Which of 12 crystals of space group C2 has a band gap of 3.538 eV, to within 0.100 eV? We calculate the band gap with LDA in CP2K, one candidate at a time.

The formation energy of each candidate is known from earlier calculations and is listed below.

| candidate | formation energy (eV/atom) |
|---|---|
| Ga2In4Sb3As2P | -0.1686 |
| Si5Ge7 | 0.1629 |
| Mg2Ge2As3P | -0.2545 |
| Sn4Pb6Te6Se3S | -0.3657 |
| ScInGe2O7 | -2.3881 |
| Si3Ge3N8 | -0.9192 |
| In4N3F3 | -1.0881 |
| Al3BiO6 | -2.6460 |
| Si2CO6 | -2.3936 |
| Mg2Ge2AsP3 | -0.2774 |
| Al2Ga2GeSb2Te | -0.1764 |
| SnPbSeS | -0.4898 |

Among crystals of space group C2, a higher formation energy has mostly gone together with a smaller band gap in earlier results, and we use this to choose.

The search begins with In4N3F3, which gives 0.000 eV.

The value is below the target, so we turn to a crystal with a lower formation energy. For Al3BiO6, at -2.6460 eV/atom, the result is 3.481 eV.

This is the crystal we were looking for, and the search ends here.